We look for the pressure that brings the lattice parameter a of Ti (bcc) to 3.190 Å within 0.002 Å, using EAM in LAMMPS. The set of possible settings consists of 0, 1.5, 3 and 6 GPa and nothing in between.

We begin with 0 GPa. The result is 3.227 Å. The current result is too high. We use the fact that pressure usually shortens the lattice parameters and choose 3 GPa as the next setting. This run gives 3.207 Å. A linear estimate puts the target at about 5.5 GPa. The closest available setting is 6 GPa, which yields 3.189 Å. This matches the target 3.190 Å within the tolerance, so no further run is needed. The search uses three runs.